At which biaxial strain in the (10-10) plane does the mean nearest-neighbour distance of RbLaS2 (R-3m) come to 3.0395 Å, within 0.0010 Å? Calculations with r2SCAN in the unnamed plane-wave code answer the question. Runs exist only at the following settings: -2.4, -1.2, 0, +1.2 and +2.4 %.

The search begins at -1.2 %, which gives 3.0214 Å. So far the result is too low. Because stretching a crystal usually moves its atoms apart, the next run uses 0 % and obtains 3.0401 Å. With this result inside the tolerance, the search is complete. Interpolating the results, we estimate that exactly 3.0395 Å occurs at about -0.04 %.